**Tuning the density of CoNi2Si6 (I4/mmm) by pressure**

Search for the pressure that brings the density of CoNi2Si6 (I4/mmm) to 5.011 g/cm³, within 0.009 g/cm³. The values are calculated with CHGNet 0.3.0 in the chgnet package. The calculations can be done at 0, 1.5, 3, 4.5 and 6 GPa and at no other setting.

At 6 GPa, the first run gives 5.063 g/cm³. Because pressure raises the density and the current value is too high, the next setting to try is 4.5 GPa. This yields 5.016 g/cm³. This lies within the tolerance. The search ends.